The goal is the biaxial strain in its plane at which ZrHfS4 (single layer) has a band gap of 1.38 eV, to within 0.03 eV. Each run uses PBEsol in VASP 6.6.1. The choice of setting is limited to 0, +1.5, +3 and +6 %.

Start at 0 %. This gives 1.03 eV.

The value from the first run is too low. That run used an extreme setting, so every remaining setting lies on one side. We try +3 % next and get 1.37 eV. The target is 1.38 eV, and this result lies within the tolerance. We stop here.